## Searching crystals that contain calcium for a chosen transverse speed of sound

Which of 9 crystals that contain calcium has a transverse speed of sound of 2.309 km/s, within 0.090 km/s? We calculate the transverse speed of sound for one candidate at a time, with SevenNet-l3i5 in SevenNet. The volume per atom of every candidate is known from earlier calculations. Here they are.

| candidate | structure | volume per atom (Å³) |
|---|---|---|
| CaHfSO2 | P4/mmm | 17.2 |
| Ca3PbO | Pm-3m | 23.3 |
| SrCaSn2Se6 | Fm-3m | 29.4 |
| CaCdGeP2 | P6_3mc | 23.9 |
| CaZn3O4 | P-43m | 13.6 |
| CaTaNO2 | P4/mmm | 13.1 |
| Ca2AgO3 | C2/m | 14.0 |
| Ca2ZnCdSe4 | P4/mmm | 24.4 |
| Ca2TiVO6 | P4/mmm | 11.6 |

The volume per atom helps us here. In earlier results for crystals that contain calcium, crystals with a larger volume per atom mostly had a lower transverse speed of sound. The search begins with CaHfSO2, which gives 3.404 km/s. Too high. We need a larger volume per atom, so we take Ca2ZnCdSe4 (24.4 Å³). It gives 2.334 km/s. So this is the crystal we were looking for.